For TiTa3NbC5 (Imm2), the question is which strain along [001] under uniaxial stress gives a volume per atom of 11.04 Å³ within 0.01 Å³. Each run is a PBE calculation in VASP. The entries for this crystal cover -0.75, 0, +0.75 and +1.5 % and no other settings.

The first run, at -0.75 %, gives 11.00 Å³. So far the value is too low. It is known that stretching a crystal usually gives it more volume. Accordingly +0.75 % is tried next and yields 11.09 Å³. By linear estimate from the last two runs, the target lies near -0.08 %. The run at 0 %, the closest setting available, gives 11.04 Å³. The result lies within the tolerance, and the search stops here.

The table that follows lists each run described above, in order.

| strain (%) | volume per atom (Å³) |
|---|---|
| -0.75 | 11.00 |
| 0.75 | 11.09 |
| 0 | 11.04 |